Screening crystals of space group P4/mmm that contain nickel for a chosen maximum atomic spin moment

We have 12 crystals of space group P4/mmm that contain nickel, and we want the one whose maximum atomic spin moment comes to 3.36 μB, give or take 0.08 μB. Each candidate gets its own PW91 calculation in FLEUR. We took the structures as relaxed with PBE and did not relax them again.

We start from what earlier calculations tell us about the density of states near the Fermi level of each candidate:

| candidate | DOS within 0.2 eV of the Fermi level (states/eV per atom) |
|---|---|
| MnFeNi6 | 0.73 |
| AlFeNi2 | 0.80 |
| NiPt | 1.46 |
| MnFe4CoNi2 | 1.26 |
| FeNi2Mo | 0.80 |
| MnFeNi2 | 0.76 |
| FeNi | 0.63 |
| Fe4CoNi2Pd | 1.16 |
| Mn3Co2Ni | 0.78 |
| Co2NiRu3 | 1.53 |
| Fe4CoNi2Pt | 1.09 |
| MnNi | 0.76 |

We can use a trend from earlier results: among crystals of space group P4/mmm that contain nickel, when the density of states near the Fermi level goes up, the maximum atomic spin moment mostly goes down. So when the maximum atomic spin moment should be smaller, we pick a candidate whose density of states near the Fermi level is higher. Starting with AlFeNi2, the maximum atomic spin moment is 2.78 μB. This is below the target. The next crystal is MnFeNi6, whose density of states near the Fermi level of 0.73 states/eV per atom is lower. It gives 3.33 μB. This result is close enough to 3.36 μB, which makes it the crystal we were after.